## Screening crystals that contain indium for a crystal with a given minimum direct gap

This section identifies a crystal among 14 crystals that contain indium whose minimum direct gap equals 3.43 eV within 0.10 eV. Each candidate is calculated in turn with PBE in CP2K. A preceding relaxation with PBEsol provides the crystal structures used here.

All candidates come with a known mean atomic mass, given in the following table.

| candidate | mean atomic mass (u) |
|---|---|
| Sc3InO6 (Cm) | 35 |
| NaLiIn2Se4 (I-4) | 72 |
| CsInS3 (P2_1/c) | 69 |
| Al4GaInP6 (P3m1) | 40 |
| AlIn4BN6 (P3m1) | 48 |
| Al2InSb3 (Cm) | 89 |
| Al5In3N8 (Pm) | 37 |
| AlIn5N6 (Cm) | 57 |
| Ga3InN4 (Amm2) | 48 |
| Li2ScInO4 (I-4m2) | 30 |
| Sc3Ga2InN6 (Cm) | 39 |
| AlGa4InAs6 (P3m1) | 73 |
| AlGa4In2P7 (Imm2) | 54 |
| Zn2InAgSe4 (I-42m) | 84 |

The choice of candidates follows a trend seen in earlier results for crystals that contain indium. In these, a higher mean atomic mass usually comes with a smaller minimum direct gap. The first candidate is Al4GaInP6, whose minimum direct gap comes out at 1.49 eV. To bring the value up, we move to Li2ScInO4, which has a lower mean atomic mass (30 u). Its result is 3.40 eV. The crystal thus meets the target of 3.43 eV, and no further candidate is needed.